### Solving for the strain along [010] under uniaxial stress at which CuIrWMo (Pmm2) reaches a target mean nearest-neighbour distance

Task: find the strain along [010] under uniaxial stress that brings the mean nearest-neighbour distance of CuIrWMo (Pmm2) to 2.6974 Å. The result may deviate by 0.0002 Å. We compute with r2SCAN in VASP 6.6.1. Only the following settings can be computed: -1, 0, +1 and +2 %.

The search begins at +2 %. This gives 2.6979 Å.

The value so far is too high. We know that stretching a crystal usually moves its atoms apart. The next setting is therefore 0 %. It gives 2.6913 Å.

The target lies between the results at 0 % and +2 %. So the next run is at +1 %, between them. It gives 2.6975 Å.

This is within the tolerance. The search ends.

For exactly 2.6974 Å, interpolation gives a setting of about +0.98 %.